Pressure and the band gap of BN (wurtzite)

The pressure is sought at which the band gap of BN (wurtzite) comes to 9.696 eV, to within 0.008 eV. Runs use GFN1-xTB with tblite. The entries for this crystal cover 0, 2, 4 and 8 GPa and no other settings.

At 0 GPa, the starting point, the result is 9.658 eV.

A value below the target at the end of the range leaves only one direction open. The run with 4 GPa comes next and gives 9.738 eV.

By linear estimate from the last two runs, the target lies near 1.9 GPa. The run at 2 GPa, the closest setting available, gives 9.699 eV.

This satisfies the tolerance. No more settings are tried.